**A computational search of crystals of the WC type for a specified maximum zone-centre phonon frequency without LO shift**

Using r2SCAN in the unnamed code, we calculate the maximum zone-centre phonon frequency without LO shift of 12 crystals of the WC type in sequence until one reaches 240.75 cm⁻¹ within 20.00 cm⁻¹.

For all candidates, the mean atomic mass is available beforehand:

| candidate | mean atomic mass (u) |
|---|---|
| ZnPt | 130 |
| VN | 32 |
| AgSb | 115 |
| CuRu | 82 |
| AuRu | 149 |
| TaC | 96 |
| AgPt | 151 |
| VSe | 65 |
| CdPd | 109 |
| LiPd | 57 |
| MgZn | 45 |
| InCd | 114 |

The choice of the next candidate follows a trend seen in earlier results for crystals of the WC type: a higher mean atomic mass mostly accompanies a lower maximum zone-centre phonon frequency without LO shift. The first candidate is InCd, with a maximum zone-centre phonon frequency without LO shift of 103.81 cm⁻¹. Too low: the next candidate needs a lower mean atomic mass. CuRu, at 82 u, yields 255.99 cm⁻¹. This crystal meets the target of 240.75 cm⁻¹ within the tolerance, so the search stops here.